Finding the strain along [110] under uniaxial stress that gives Ba2HfTiO6 (P4/mmm) its wanted transverse strain

The task: find the strain along [110] under uniaxial stress that gives Ba2HfTiO6 (P4/mmm) a transverse strain of 0.131 %, within 0.020 %. We use r2SCAN in VASP. The available runs use -1, -0.5, +0.5 and +1 %, and nothing lies in between.

Starting at +1 %, we find -0.228 %. The current result is too low. Since a crystal that is stretched in one direction usually shrinks across it, the next run moves to +0.5 %, which gives -0.116 %.

A linear estimate gives about -0.60 %. Since -0.5 % is the nearest available setting, we run it and get 0.118 %. With this value inside the tolerance, no further run is needed.